Among 10 crystals that contain cobalt, which reaches a density of 5.511 g/cm³ to within 0.200 g/cm³? VASP calculations with PBEsol, one candidate at a time, will tell.

For all candidates, the mean atomic mass is known in advance:

| candidate | structure | mean atomic mass (u) |
|---|---|---|
| Ga6CoIr | Pmn2_1 | 84 |
| CoNi2Ru | P3m1 | 69 |
| Al2CoCu3 | P4mm | 51 |
| NaLuCo4O8 | F-43m | 40 |
| Zr4Co7Ge6 | Im-3m | 71 |
| ZnCoCu4Pb2Se8 | Amm2 | 89 |
| CoNiPtW | Pmmm | 124 |
| Ti2Al5Co | P4/mmm | 36 |
| Ti4CoIr3Sb4 | P-43m | 110 |
| Mn3GaCo4 | I4_1/amd | 59 |

In earlier results for crystals that contain cobalt, mean atomic masses and densities mostly rise together: a higher mean atomic mass, a higher density. The selection follows this trend.

We start with Al2CoCu3 and obtain 7.064 g/cm³. Too high, so next comes a crystal with a lower mean atomic mass: Ti2Al5Co, at 36 u. It gives 4.136 g/cm³. Linear estimate: mean atomic mass ≈ 43 u. Closest remaining candidate: NaLuCo4O8, at 40 u. Result: 6.525 g/cm³. No crystal was found. Judging by the results and the search rule, the mean atomic mass should lie between 36 u and 40 u, yet every remaining candidate falls outside this interval. Closest was NaLuCo4O8, with 6.525 g/cm³.